Following the strain normal to the plane of SiC (P6_3mc) as the biaxial strain in the (0001) plane changes, up to the target value

We want the biaxial strain in the (0001) plane at which SiC (P6_3mc) has a strain normal to the plane of 0.59 %, give or take 0.10 %. To find it we run Vashishta calculations with LAMMPS. Keep in mind, though, that runs are possible at -1.6, -0.8, +0.8 and +1.6 % and nowhere in between.

Our opening run at -1.6 % yields 1.09 %. What we have so far is too high. Physics helps here: a crystal that is stretched in a plane usually gets thinner across it. Following that, the next setting is -0.8 %, and it gives 0.55 %. That result is within the tolerance, and the search ends. Exactly 0.59 % would come at about -0.859 %, interpolating between the runs.